# Searching crystals that contain chlorine for a chosen density

Which of 13 crystals that contain chlorine has a density of 4.810 g/cm³, within 0.100 g/cm³? We calculate the density of one candidate at a time with PBEsol in VASP. We already know the mean atomic mass for all candidates. Here are the values.

| candidate | structure | mean atomic mass (u) |
|---|---|---|
| Ag2BrCl | P3m1 | 82.77 |
| CsRbAgAuCl6 | F-43m | 73.59 |
| Rb6Br5Cl | C2/m | 78.98 |
| KClO4 | P4_2/nmc | 23.09 |
| Ag5PS4Cl2 | Amm2 | 64.12 |
| Cs2InAgClF5 | I4mm | 61.90 |
| SnPbPCl | P2/m | 98.08 |
| CsAg2ICl2 | P2_1/m | 91.08 |
| CsRbTl2BrCl5 | Imm2 | 88.43 |
| Ba2PCl | R-3m | 85.27 |
| K3MoCl6 | Fm-3m | 42.59 |
| Na2NCl | P-6m2 | 23.86 |
| CsAgCl2 | P4/nmm | 77.92 |

In earlier results for crystals that contain chlorine, candidates whose mean atomic mass is higher mostly have a density that is higher. This guides which one the search tries. The first candidate is K3MoCl6, and its density comes out at 2.380 g/cm³. Since the value lies below the target, we choose CsAg2ICl2 for its higher mean atomic mass, 91.08 u. Its result is 4.781 g/cm³. With that, the search finds its crystal and ends.